# Selection of a crystal with a specified volume per atom from crystals that contain oxygen

The question addressed was which of 10 crystals that contain oxygen attains a volume per atom of 11.2 Å³, within 0.6 Å³. The volume per atom was calculated successively for single candidates, using revPBE+D3(BJ) with VASP 6.6.1.

The following table lists the candidates together with their known mean atomic mass.

\begin{tabular}{lr}
\hline
candidate & mean atomic mass (u) \\
\hline
SrO (rock salt) & 52 \\
CO2 (I-42d) & 15 \\
La2O3 (P-62m) & 65 \\
Al2O3 (R-3) & 20 \\
CoPtO2 (R-3m) & 72 \\
CdO (rock salt) & 64 \\
La2O3 (P-3m1) & 65 \\
MnO2 (P-3m1) & 29 \\
Sr3SnO (Pm-3m) & 80 \\
SiO (CsCl type) & 22 \\
\hline
\end{tabular}

Among crystals that contain oxygen, a higher mean atomic mass has mostly been found together with a larger volume per atom in earlier results. The choice of the next candidate is guided by this. SrO was calculated first, yielding a volume per atom of 17.2 Å³. Since the last result was too high, a candidate with a lower mean atomic mass was taken. For MnO2 (29 u), 10.8 Å³ was obtained. The target of 11.2 Å³ is thus met within the tolerance, and the search is concluded after two runs.